There are 11 crystals of space group R-3c to choose from. We want one with an effective electron mass of 0.496 mₑ, give or take 0.030 mₑ. Each candidate is calculated in turn with r2SCAN in VASP. These calculations start from structures that were already relaxed with PBEsol. Earlier calculations give the band gap of each candidate. The table lists them.

```
candidate  band gap (eV)
LaAlO3             4.568
Ga2O3              3.425
CaCO3              5.720
Sr3LiAsO6          3.625
AlBO3              6.818
Zn3AuSbO6          0.374
GaBO3              4.977
ZnSiO3             3.140
PtPb4O6            0.603
ZnCO3              4.354
LuYO3              3.699
```

The choice follows a trend seen in earlier results for crystals of space group R-3c. In these crystals, the effective electron mass mostly rises with the band gap. A larger band gap usually means a larger effective electron mass. LaAlO3 comes first. It gives 0.795 mₑ. To bring the value down, we need a smaller band gap. Ga2O3 has 3.425 eV and gives 0.248 mₑ. A straight line through the last two results puts the target at a band gap of about 3.943 eV. Of the crystals left, LuYO3 comes closest, at 3.699 eV. It gives 0.492 mₑ. This crystal is the one that was sought, and the search stops.